Of 11 crystals of space group I-4m2, which reaches a formation energy of -0.349 eV/atom (tolerance 0.010 eV/atom)? Each candidate is calculated in turn with r2SCAN+D3(BJ) in GPAW 26.7.0.

Candidates and their mean nearest-neighbour distance from prior calculations:

```
candidate   mean nearest-neighbour distance (Å)
Ga3SbP2                                   2.427
Al2GaSbAs2                                2.497
Al2GaAs2P                                 2.411
Ga3As2P                                   2.410
Ga3SbAs2                                  2.493
Al3As2P                                   2.412
AlSb                                      2.806
Al2InAs2P                                 2.449
In3As2P                                   2.590
Al2BAs2P                                  2.255
Ge2CO2                                    1.833
```

For crystals of space group I-4m2, mean nearest-neighbour distance and formation energy have mostly risen together in earlier results: a larger mean nearest-neighbour distance, a higher formation energy. Candidates are picked accordingly.

First candidate: AlSb, with a formation energy of 0.103 eV/atom. Since the value is above the target, Ga3As2P follows, with its smaller mean nearest-neighbour distance of 2.410 Å. It gives -0.457 eV/atom. A linear estimate through the last two points gives a mean nearest-neighbour distance of about 2.486 Å. Candidate Ga3SbAs2 (2.493 Å) is nearest and gives -0.341 eV/atom. This crystal is the one sought. Search complete.